## Searching crystals of space group P-3m1 that contain antimony for a given maximum atomic spin moment

Out of 8 crystals of space group P-3m1 that contain antimony, we want the one with a maximum atomic spin moment of 3.715 μB, give or take 0.090 μB. Each candidate gets its own PBE run in VASP.

The table below shows the density of states at the Fermi level for each candidate. We have these from earlier calculations.

```
candidate,DOS at the Fermi level (states/eV per atom)
WMoSb2,0.5
YMn2Sb2,1.6
GdMn2Sb2,1.7
MnWSb2,1.4
ScMn2Sb2,0.7
CrWSb2,0.7
LuMn2Sb2,1.5
VWSb2,0.9
```

We look at earlier results for crystals of space group P-3m1 that contain antimony. Those with a higher density of states at the Fermi level mostly show a larger maximum atomic spin moment. So we choose with that in mind.

For VWSb2, the maximum atomic spin moment is 1.613 μB. That's our starting point.

Too low. So next we want a higher density of states at the Fermi level. That's MnWSb2, at 1.4 states/eV per atom. It gives 3.141 μB.

Linear estimate: a density of states at the Fermi level of about 1.6 states/eV per atom. Closest remaining: YMn2Sb2, at 1.6 states/eV per atom. Value: 3.756 μB.

That matches 3.715 μB. This is the one. It took three runs.